### Matching a prescribed formation energy within crystals of three elements

Calculations with WC in SIESTA 5.4.2, carried out for one candidate at a time, are used to find which of 11 crystals of three elements has a formation energy of −2.43 eV/atom within 0.10 eV/atom.

The volume per atom of every candidate is known from earlier calculations and is given in the following table.

| candidate | structure | volume per atom (Å³) |
|---|---|---|
| HfWO4 | Pmmm | 11.8 |
| Co2Ni3Si10 | I4/mmm | 12.9 |
| WSnO5 | Pm | 13.5 |
| Hf4C3N | Pm-3m | 12.1 |
| La2AuO4 | I4/mmm | 15.1 |
| YInN2 | R3m | 16.9 |
| LaAgO2 | P6_3/mmc | 19.1 |
| B5Sb4As | R3m | 17.4 |
| In4AsP3 | Pm | 26.4 |
| Li2AgF3 | P-3m1 | 10.1 |
| MgZn3O4 | Pm | 11.9 |

Among crystals of three elements, a larger volume per atom has in earlier results mostly gone together with a higher formation energy, and the selection follows this relation. The search begins with YInN2, whose formation energy comes out as −0.94 eV/atom. A result above the target calls for a crystal with a smaller volume per atom. The next candidate, Li2AgF3 (10.1 Å³), gives −2.37 eV/atom. With its result inside the tolerance, this crystal is the one sought, and no further candidates are examined.